Screening of crystals of space group P3m1 for a given density of states near the Fermi level

Objective: a density of states near the Fermi level of 0.16 states/eV per atom ± 0.01 states/eV per atom among 8 crystals of space group P3m1. Method: PBE in ABINIT, one candidate per run. The crystal structures were relaxed with PBE+D3(BJ) beforehand. Candidates and their known mean atomic masses:

| candidate | mean atomic mass (u) |
|---|---|
| Hf2TeS3 | 97 |
| In2Te3 | 122 |
| GaB3P2N2 | 24 |
| Sn2TeS3 | 77 |
| ZrSnTe4 | 120 |
| AlB3P2N2 | 19 |
| YMoSe3 | 84 |
| Re2Se3S | 107 |

Guiding rule, from earlier results for crystals of space group P3m1: the mean atomic mass and the density of states near the Fermi level mostly rise together, so a higher mean atomic mass points to a higher density of states near the Fermi level. The search begins with Sn2TeS3, for which the result is 0.25 states/eV per atom. Too high. Moving to a lower mean atomic mass, GaB3P2N2 (24 u) is calculated and yields 0.18 states/eV per atom. Since the result is above target, AlB3P2N2 is chosen for its lower mean atomic mass of 19 u. It gives 0.16 states/eV per atom. The value agrees with 0.16 states/eV per atom within tolerance, which identifies this crystal as the one being searched for.